Screening of crystals of three elements for a target minimum direct gap

Question: which of 11 crystals of three elements has a minimum direct gap of 4.81 eV, within 0.10 eV? The minimum direct gap is calculated with PBE0@PBE in GPAW, one candidate at a time. All structures had been relaxed with r2SCAN+D3(BJ) before these calculations. For all candidates the mean atomic mass is available in advance, as listed below.

```
candidate,structure,mean atomic mass (u)
ZnSn5O6,P4mm,62.91
MgSn3O4,I4mm,55.55
BiSI,Pnma,122.65
GaInS2,P6_3mc,62.17
Hf2Se3S,Pm,104.33
Bi5SbTe9,Cm,154.34
ZrGeTe4,Cmc2_1,112.38
Mg3H4O5,P-3m1,13.08
AsSI,Pnma,77.96
Ga2SeS,P-6m2,62.62
Ga4TeSe3,P2/m,80.43
```

Trend for crystals of three elements from earlier results: higher mean atomic mass, mostly smaller minimum direct gap. The search follows this trend.

1. The first candidate is AsSI. Its minimum direct gap comes out as 2.96 eV.
2. Below target, so the next choice is MgSn3O4, with a lower mean atomic mass of 55.55 u. It yields 3.21 eV.
3. The value is below the target. The next candidate, Mg3H4O5, has a lower mean atomic mass (13.08 u) and gives 6.79 eV.

Search ended without a match. From the results obtained and the search rule, the wanted crystal should have a mean atomic mass between 13.08 u and 55.55 u. No untried candidate falls in this interval. Closest result: MgSn3O4, with 3.21 eV.